We want the strain along [100] under uniaxial stress at which the volume per atom of K2PtCl4 (P4/mmm) comes to 31.05 Å³, give or take 0.03 Å³. Calculations with PBE in VASP 6.6.1 should tell us. We can run the calculations at -1, 0, +1 and +2 % and at no other settings.

Starting point: 0 %, which gives 30.84 Å³.

So far the result is too low. We know that stretching a crystal usually gives it more volume, so that points to +2 % as the next setting. It gives 31.24 Å³.

The straight line through the two most recent runs hits the target around +1.1 %. At +1 %, the nearest available setting, we get 31.04 Å³.

That result is within the tolerance, which wraps up the search after three runs.